Among 12 crystals that contain magnesium, which one reaches a formation energy of -2.109 eV/atom within 0.070 eV/atom? The formation energy is calculated for a single candidate at a time, using r2SCAN in VASP 6.6.1.

For each candidate, the mean nearest-neighbour distance is available from previous calculations and is listed below.

```
candidate       structure  mean nearest-neighbour distance (Å)
Mg3Sb2As2P2         P-42m                                 2.67
MgScAu6             P-6m2                                 2.90
MgZn2O3              Imm2                                 1.97
Mg4AsBr3Cl2         P-62m                                 2.56
MgZn2CdTe4          P-4m2                                 2.70
MgAuSb       half-Heusler                                 2.80
Mg3Zn2Pb3S8          C2/m                                 2.59
Mg6WSO12              R-3                                 1.86
Ca3MgC4N8            R-3m                                 1.51
MgPbTeSe             P3m1                                 2.72
MgSiAs2O8            Amm2                                 1.72
Mg2SiGeAs4            I-4                                 2.43
```

To choose the next candidate, we rely on a trend seen in earlier results for crystals that contain magnesium: a larger mean nearest-neighbour distance mostly comes with a higher formation energy. For the first candidate, Mg6WSO12, the calculation gives -2.507 eV/atom. The result is below the target, so we pick a crystal with a larger mean nearest-neighbour distance. MgZn2O3, at 1.97 Å, gives -2.074 eV/atom. So this is the crystal in question, and no further candidates need to be checked.